This section determines the share of Si replaced by B for which the lattice parameter c of Si3Ge2 (C2/m) is 9.6170 Å within 0.0200 Å. All runs use PET-OMat-S in UPET 0.3.1. Runs are available at 0, 5.56, 8.33 and 16.67 % and at no intermediate or further settings.

At 16.67 %, the first calculation gives 9.4349 Å. The first run used a setting at one end of the available range, and the result was too low. Only settings on one side are therefore left, and 5.56 % was run next. It gave 9.5603 Å. A straight line through the last two runs reaches the target at about 0.5 %. The nearest available setting is 0 %, which gives 9.6491 Å. The target of 9.6170 Å lies between the results for 0 % and 5.56 %, which are neighbouring settings, but neither result is within the tolerance. The closest is 0 %, with 9.6491 Å. A straight line between the two results reaches the target at about 2.0 %.